# Matching a required effective hole mass within crystals that contain yttrium

Candidates: 11 crystals that contain yttrium. The effective hole mass of each is calculated in turn with PBEsol in CP2K until one reaches 1.037 mₑ within 0.030 mₑ. Structural relaxation was done separately, with PBE, prior to these calculations. Known band gaps of the candidates, from earlier calculations, are as follows.

| candidate | band gap (eV) |
|---|---|
| YSc2InN4 (R3m) | 0.69 |
| Y2ScAlN4 (P-42m) | 0.77 |
| YSc2GaN4 (R3m) | 0.47 |
| YSc2AlN4 (I-4m2) | 0.33 |
| YSc3Al2N6 (C2) | 0.43 |
| Y2SO2 (P-3m1) | 2.84 |
| LaYAl2O6 (I-42m) | 3.50 |
| Y4Sc2AlInN8 (Pm) | 0.54 |
| YAlN2 (C2/m) | 1.95 |
| LaYSc2O6 (R32) | 3.87 |
| Y2Al3BN6 (P3m1) | 1.15 |

Guide for crystals that contain yttrium: a larger band gap mostly means a larger effective hole mass, according to earlier results.

Candidate 1: YSc2InN4. Result: 0.406 mₑ. The result is below the target, so the next candidate has a larger band gap: LaYAl2O6, at 3.50 eV. It gives 1.039 mₑ. LaYAl2O6 gives 1.039 mₑ, which meets the target. Search complete.